### Tuning the lattice parameter a of LaRhSn (P-62m) by share of Sn replaced by Sb

This entry seeks the share of Sn replaced by Sb at which LaRhSn (P-62m) has a lattice parameter a of 7.4970 Å. A deviation of 0.0030 Å is accepted. The runs use PBEsol in VASP. Runs are available only at the following settings: 0, 33.3, 66.7 and 100 %.

Starting at 0 % gives a value of 7.4104 Å. The opening run used the extreme setting at one end. Its value lay below the target. The remaining candidates all lie on one side of it. Of these, 66.7 % comes next. It yields 7.4958 Å. The result matches the target of 7.4970 Å within the tolerance. The search stops after two runs.